# Search over biaxial strain in the (001) plane for a set effective hole mass of Al2InN3 (Cc)

Goal for Al2InN3 (Cc): find the biaxial strain in the (001) plane that gives an effective hole mass of 0.815 mₑ, to within 0.004 mₑ. Runs are done in CP2K 2026.2 at the PBE level. Geometries come from an earlier relaxation with PBEsol. Calculations are limited to -2.25, -1.5, -0.75 and 0 %.

Beginning with -1.5 %, the value comes out at 0.770 mₑ.

The value is below the target. To learn the direction, 0 % is tried next and gives 0.727 mₑ.

Since the value moved away from the target, -2.25 % on the opposite side is tried: 0.814 mₑ.

This meets the target of 0.815 mₑ. Search ends.